# Worked example: the biaxial strain in the (0001) plane at which Pt2SnS6 (P-3m1) reaches a given mean nearest-neighbour distance

For Pt2SnS6 (P-3m1) we seek the biaxial strain in the (0001) plane that brings its mean nearest-neighbour distance to 2.435 Å, allowing a tolerance of 0.002 Å. The calculations are run with PET-OMat-S+D3(BJ) in UPET 0.3.1. The settings at which a run can be made are -2, -1, 0, +1 and +2 %, and none besides.

The first run, at +1 %, gives 2.462 Å. Our value is too high at this stage. Since stretching a crystal usually moves its atoms apart, the next setting to try is 0 %, and it gives 2.453 Å. A linear estimate from the last two runs puts the target at roughly −2.0 %. The nearest setting we can use is −2 %, and there the result is 2.436 Å. This lies within the tolerance, so we are finished after three runs.